# Tuning the minimum optical phonon frequency of MgZnO2 (P-4m2) by biaxial strain in the (001) plane

For MgZnO2 (P-4m2), which biaxial strain in the (001) plane gives a minimum optical phonon frequency of 193.6 cm⁻¹, within 0.4 cm⁻¹? Each run is a PET-MAD-S 1.6 calculation in UPET. The calculations can be done at -0.5, 0, +0.5 and +1 % and at no other setting.

At +0.5 %, the first run gives 191.1 cm⁻¹. The result is below the target. To find the direction, a second run is made at +1 %. Result: 193.8 cm⁻¹. This lies within the tolerance. The search ends. The runs, interpolated, place exactly 193.6 cm⁻¹ near +0.963 %.